We look for the biaxial strain in the (001) plane at which Al2SbAs (P-4m2) has a density of 3.96 g/cm³. A difference of 0.01 g/cm³ is allowed. The runs use PBEsol in Quantum ESPRESSO 7.5. The choice is limited to -0.75, 0, +0.75 and +1.5 %. A run at a setting in between is not possible.

Our first calculation is at -0.75 %. It yields 4.05 g/cm³. With the value too high, and knowing that stretching a crystal usually lowers its density, we choose 0 %. This run gives 4.02 g/cm³. The linear estimate from the last two runs is about +1.50 %. The closest setting we can use is +1.5 %. There the result is 3.96 g/cm³. The result lies within the tolerance of the target value. We stop.